I searched for the pressure that gives CsI (CsCl type) a minimum direct gap of 4.53 eV, accepting a deviation of 0.02 eV. All runs used SCAN with GPAW 26.7.0. Calculations can only be run at the following settings: 0, 2, 4 and 8 GPa.

At 0 GPa, the calculation gives 4.57 eV. An extreme setting was used first, and the value it produced is too high. The remaining options are all on one side, so the next run is at 4 GPa, with the result 4.33 eV. Since the target is bracketed by 0 GPa and 4 GPa, I tried 2 GPa, which lies between them, and obtained 4.52 eV. This lies within the tolerance, so the search ends here.